Searching crystals of space group Pm-3m that contain phosphorus for a chosen volume per atom

The aim was to find, among 10 crystals of space group Pm-3m that contain phosphorus, one whose volume per atom is 15.6 Å³ to within 0.8 Å³, calculating candidates one after another with PBE in VASP 6.6.1. We already had the mean atomic mass of each candidate, listed here.

```
candidate  mean atomic mass (u)
Rb3Sb2P3                  74.11
Yb3BP3                    88.98
Ti3SbP                    59.27
Mo3P4                     58.82
Mn3P2                     45.35
InP                       72.90
AgAu3P                   145.95
Mg3PN                     23.58
LiNb3P                    63.33
K3RuP                     49.87
```

The choice is guided by earlier results for crystals of space group Pm-3m that contain phosphorus, in which a higher mean atomic mass mostly came with a larger volume per atom.

Starting with Rb3Sb2P3, we obtain 35.5 Å³.

The value is above the target, and the next candidate therefore has a lower mean atomic mass. For Mg3PN, with 23.58 u, the result is 14.6 Å³.

The value is below the target, and the next candidate therefore has a higher mean atomic mass. For Mn3P2, with 45.35 u, the result is 15.8 Å³.

Mn3P2 meets the target with 15.8 Å³, after three runs in total.